The aim is to find the pressure at which the band gap of SiGe (P3m1) reaches 0.74 eV, within 0.01 eV. This is determined from GLLB-SC calculations in GPAW. All structures had previously been relaxed with HSE06. The available settings are limited to 0, 1.5, 3, 4.5 and 6 GPa.

A first run at 0 GPa yields 0.85 eV. The first run used the setting at one end of the range. Its value was too high. Only settings on one side are left, so 3 GPa is next. It gives 0.80 eV.

The last two runs define a straight line that meets the target at about 6.6 GPa. Running at the nearest available setting, 6 GPa, gives 0.74 eV. The result lies close enough to the target of 0.74 eV, so no further run is needed.